Among 12 crystals of three elements, I searched for one with an effective electron mass of 0.221 mₑ, within 0.020 mₑ. The calculations used PW91 in GPAW, one candidate per run. Before these calculations, the structures were relaxed with r2SCAN. Earlier calculations give the band gap of each candidate. Here they are:

| candidate | structure | band gap (eV) |
|---|---|---|
| ScAlN2 | Cm | 2.653 |
| ScInO3 | R32 | 2.941 |
| Ga2HgS4 | Ama2 | 0.688 |
| Ga2HgS4 | Aem2 | 1.087 |
| SiGeO4 | C2 | 4.216 |
| SnSiO4 | C2 | 2.665 |
| Y3In4N7 | C2/m | 1.169 |
| HfSiC2 | P3m1 | 1.255 |
| Zn2SeS | P3m1 | 1.423 |
| Al4SbAs3 | P3m1 | 0.602 |
| Cd4Te3Se | P3m1 | 0.332 |
| CdSnO2 | P2_1/m | 0.573 |

For crystals of three elements, earlier results link the two properties. Those with a larger band gap mostly have a larger effective electron mass. I picked candidates on that basis.

The first candidate is HfSiC2. Its effective electron mass comes out as 0.348 mₑ.

That is too high. So the next candidate has a smaller band gap: Ga2HgS4 (Ama2), at 0.688 eV. It gives 0.214 mₑ.

That settles it, after two runs in total.